Target: a mean nearest-neighbour distance of 2.72 Å for ZnSnBr6 (single layer), within 0.01 Å, to be reached by adjusting the share of Br replaced by I. Runs use PBEsol in VASP. Possible settings: 0, 33.3, 66.7, 83.3 and 100 % only.

At 0 % the result is 2.60 Å.

First run at an end of the range: too low. Remaining settings all lie on one side, and 66.7 % is next, with 2.72 Å. The search ends with this run, as the result lies within the tolerance.